### Selecting among crystals of space group Imm2 by maximum atomic spin moment

Calculations with r2SCAN in the unnamed plane-wave code are run on one candidate at a time to find which of 8 crystals of space group Imm2 has a maximum atomic spin moment of 2.4 μB, within 0.2 μB. The following table lists the candidates together with their volume per atom, which earlier calculations had already provided.

\begin{tabular}{lr}
\hline
candidate & volume per atom (Å³) \\
\hline
TbYAl8 & 18.803 \\
Eu2MnCrSb4 & 26.385 \\
HfTiNbO6 & 10.116 \\
InFe6Pb5 & 20.195 \\
Eu2MnCrBi4 & 28.548 \\
InFe2Pb & 19.402 \\
CuSiO3 & 8.603 \\
TiTa2CrO8 & 11.076 \\
\hline
\end{tabular}

Among crystals of space group Imm2, earlier results indicate that a larger volume per atom mostly goes with a larger maximum atomic spin moment, so the search was steered by the volume per atom of each candidate.

A first calculation, for HfTiNbO6, returns 0.4 μB. To bring the value up, the search turns to TbYAl8, which has a larger volume per atom of 18.803 Å³. Its result is 6.1 μB. A straight line through the last two results puts the target at a volume per atom of about 13.164 Å³. Of the candidates left, TiTa2CrO8 comes closest, with 11.076 Å³, and gives 2.5 μB. This crystal is the one that was looked for, and the search stopped here.